Picking one of the crystals that contain sulfur by its formation energy

This search covers 15 crystals that contain sulfur. The target is a formation energy of −0.9717 eV/atom, within 0.0300 eV/atom. We run PBE+rVV10L in VASP for one candidate at a time.

For every candidate, the mean atomic mass is known in advance. Here it is.

| candidate | mean atomic mass (u) |
|---|---|
| ReWS4 (P-6m2) | 83.05 |
| Zn6Te3SeS2 (P31m) | 76.51 |
| WSeS (P-3m1) | 98.29 |
| TaS2 (R3m) | 81.69 |
| Bi2SbS3 (P3m1) | 105.98 |
| TiCu4S4 (I-42m) | 47.81 |
| WMoS4 (P-6m2) | 68.01 |
| Re2SeS3 (P3m1) | 91.26 |
| ZrWS4 (P-6m2) | 67.22 |
| Pb6Te3SeS2 (P31m) | 147.42 |
| W2SeS3 (P3m1) | 90.47 |
| PtSnS4 (P3m1) | 73.67 |
| ReTeS (P6_3mc) | 115.29 |
| TiSn2S6 (P-3m1) | 53.07 |
| Li2TiCu2S4 (I-42m) | 35.23 |

This rule holds for crystals that contain sulfur in earlier results: if the mean atomic mass is higher, the formation energy is mostly higher too. It guides the search.

First we calculate TiSn2S6. Its formation energy is −0.7473 eV/atom. The result is too high, so we go to a lower mean atomic mass. The next candidate is Li2TiCu2S4 (mean atomic mass 35.23 u). We get −0.9528 eV/atom. This is the crystal we were looking for.